Choosing the share of Se replaced by S that gives CdSe (wurtzite) a target mean nearest-neighbour distance

We search for the share of Se replaced by S that gives CdSe (wurtzite) a mean nearest-neighbour distance of 2.554 Å within 0.005 Å. The mean nearest-neighbour distance is calculated with Stillinger-Weber in LAMMPS. Only the settings 0, 16.7, 50, 83.3 and 100 % are available for calculation.

A first calculation at 83.3 % gives 2.533 Å. This is below the target. Since one run gives no direction, a second is made at 16.7 %. The result is 2.583 Å. From a straight line through the last two results, the target lies at about 55 %. The next run is at 50 % and gives 2.551 Å. The target is met within the tolerance. The search ends with this run.